Which of 12 crystals that contain aluminium has a formation energy of -2.36 eV/atom, within 0.09 eV/atom? The formation energy is calculated with AM05 in SIESTA, one candidate at a time.

The volume per atom of each candidate, taken from earlier calculations, is listed below.

```
candidate	structure	volume per atom (Å³)
AlAg	R-3m	16.2
Al2Ga3Sb3As2	R3m	26.9
AlIn3Pd2	Cmmm	20.6
LaScAlBiO6	R3	13.1
AlGaSbAs	P3m1	26.1
AlGa2N3	R3	11.2
CdAl2O4	spinel	10.7
AlGa2As3	Cm	23.3
AlGa3Bi3P	Cm	29.1
AlGa2N3	Cm	11.2
LiAlCd2Te4	I-42m	32.1
Al2CuAgTe4	I-4	29.1
```

Earlier results for crystals that contain aluminium show that those with a larger volume per atom mostly have a higher formation energy. This trend, which holds for crystals that contain aluminium, was used to guide the choice. AlGa2N3 (Cm) is calculated first: -0.93 eV/atom. This is too high, so a crystal with a smaller volume per atom is taken next: CdAl2O4, with 10.7 Å³. It gives -2.42 eV/atom. The crystal sought is therefore this one. No further candidates were examined.